The aim is to identify which of 8 crystals that contain silicon has a density of 6.9 g/cm³, within 0.1 g/cm³. The density is calculated for one candidate at a time with LDA in the unnamed plane-wave code. Known values of the mean atomic mass for all candidates are given in the following table.

| candidate | mean atomic mass (u) |
|---|---|
| YNbSiGeO8 (I-4m2) | 34.2 |
| Si2Ge2SnPb3 (Fmm2) | 117.7 |
| CoNi3Si8 (P4/mmm) | 38.3 |
| Si2Sn3C (I-4m2) | 70.7 |
| Si3GeN4O2 (P1) | 24.5 |
| Si4Ge2C (Cm) | 38.5 |
| Pd2Ru2SiGe (P-6m2) | 85.9 |
| ZrMoSiN (R3m) | 57.3 |

In earlier results for crystals that contain silicon, the mean atomic mass and the density mostly rise together: a higher mean atomic mass goes with a higher density. This trend is used in selecting the next candidate.

YNbSiGeO8 was calculated first and yielded 5.1 g/cm³. As the last result is too low, ZrMoSiN, with a higher mean atomic mass (57.3 u), was calculated next and gave 6.9 g/cm³. The result lies within the tolerance, and the crystal is taken as the one that was looked for.